**Search among sheets that contain tungsten for a crystal with a given ionisation energy**

This search looked for a crystal among 8 sheets that contain tungsten whose ionisation energy was 5.06 eV to within 0.05 eV. Each candidate was calculated separately with PBE in Quantum ESPRESSO. Values of mean nearest-neighbour distance for each candidate, taken from earlier calculations, were as follows.

```
candidate,mean nearest-neighbour distance (Å)
TiWMoS6,2.4065
Hg2WO4,1.9285
NbReWS6,2.4119
WSe2,2.5482
WMoSe2S2,2.4551
WO2,2.0505
Nb2WMoS8,2.4395
WMoTe2S2,2.5448
```

The choice was guided by earlier results for sheets that contain tungsten: in most of them, a larger mean nearest-neighbour distance came with a lower ionisation energy.

Starting with WMoSe2S2, the result was 5.46 eV.

To bring the value down toward the target, WSe2 was taken next for its larger mean nearest-neighbour distance of 2.5482 Å. The result was 5.08 eV.

This crystal met the tolerance, and the search ended with it. In total, two runs were made.